Suppose we want the density of CdHgSeS (P3m1) to be 6.561 g/cm³, within 0.009 g/cm³. At which biaxial strain in the (0001) plane does this happen? We find out through calculations with r2SCAN, run in VASP. Only -2.4, -1.6, -0.8 and 0 % are available as settings for the runs, and any answer must be chosen from among them.

To get started, we calculate at −1.6 % and obtain 6.508 g/cm³. With a value that is too low, we can use what physics tells us to pick the next setting. In this case stretching a crystal usually lowers its density, which points toward −2.4 %, and that setting gives 6.567 g/cm³. That result is close enough to the target, 6.561 g/cm³, and the search ends after two runs. For a more precise answer, interpolation between the runs puts exactly 6.561 g/cm³ at about −2.319 %.